### Search among crystals of space group C2/m for a specified density

To find which of 14 crystals of space group C2/m has a density of 10.24 g/cm³ within 0.20 g/cm³, calculations with r2SCAN in VASP 6.6.1 were carried out candidate by candidate. Each candidate's mean atomic mass, known beforehand, is shown below.

| candidate | mean atomic mass (u) |
|---|---|
| Hf2Ti3N5 | 57.1 |
| Pb8TeSe7 | 146.1 |
| YSc2N3 | 36.8 |
| Li2YScS4 | 34.5 |
| Sr2CuAuO4 | 62.5 |
| K2MoO4 | 34.0 |
| TiNbSi4 | 42.2 |
| ScInO3 | 41.6 |
| YSc6InN8 | 36.6 |
| Ge5Se3S2 | 66.4 |
| NbVO5 | 32.0 |
| Na6ZnGe2 | 38.7 |
| CoNiRu | 72.9 |
| Nb2MoN3 | 54.0 |

The selection was guided by earlier results for crystals of space group C2/m, in which a higher mean atomic mass is mostly accompanied by a higher density. The search was begun with Sr2CuAuO4, for which 6.87 g/cm³ was obtained. As the value fell short of the target, CoNiRu, whose mean atomic mass is higher at 72.9 u, was calculated next and gave 10.26 g/cm³. With this, the sought crystal was found after two runs in total.